For 11 crystals that contain sodium, the task is to find one whose minimum direct gap equals 3.25 eV within 0.10 eV, by calculating the minimum direct gap of single candidates in GPAW 26.7.0 with HSE06@PBE. All structures were relaxed beforehand with r2SCAN, and these geometries were kept for the present calculations.

The table below lists the candidates together with their mean atomic mass, which is available beforehand.

```
candidate,mean atomic mass (u)
Cs2NaBiI6 (Fm-3m),125.92
Na5H7Se4O18 (P-1),21.35
NaAuTe4 (P2/c),121.73
NaLiY2S4 (Cm),42.00
Na3SbS4 (I-43m),39.87
Na6AsPO8 (P23),23.24
NaNO3 (R3m),17.00
Na6ZnS4 (P6_3mc),30.14
NaLaSn2O6 (P4/mmm),49.53
Na2SrGeS4 (I-42m),41.81
K5NaSe3 (P-62m),50.60
```

For crystals that contain sodium, earlier results indicate that the minimum direct gap is mostly smaller where the mean atomic mass is higher. The candidates are chosen on this basis.

The search begins with NaNO3, giving 4.69 eV. Since the value was above the target, K5NaSe3 was tried next, with a higher mean atomic mass of 50.60 u. The result was 1.98 eV. Joining the last two results by a straight line, the target corresponds to a mean atomic mass of approximately 34.85 u. The calculation for Na6ZnS4, the nearest remaining candidate at 30.14 u, gave 3.22 eV. The result lies within the tolerance, and the crystal is taken as the one that was looked for.